The search looks for the pressure that brings the volume per atom of MgAu (CsCl type) to 15.35 Å³ within 0.10 Å³, using AM05 calculations in SIESTA 5.4.2. Calculations can be run at 0, 5, 10 and 15 GPa and at no other settings.

The search starts at 0 GPa with a result of 17.28 Å³. With the value too high, the search moves toward 5 GPa because pressure lowers the volume per atom. That run gives 16.51 Å³. Since the last step fell short, the next run goes on to 15 GPa and gives 15.37 Å³. That is close enough to 15.35 Å³, and no further runs are made.